The aim was to find the biaxial strain in the (0001) plane for which the minimum direct gap of LaCuO2 (R-3m) equals 2.674 eV within 0.009 eV. All runs used PBE in SIESTA. Calculations are available only at the following settings: -1.5, -0.75, 0, +0.75 and +1.5 %.

The first run, at 0 %, gives 2.624 eV. As the result lies below the target and a single run does not indicate which way to proceed, we tried −0.75 %, which gives 2.671 eV. This lies within the tolerance of the target value, and the search therefore stops here.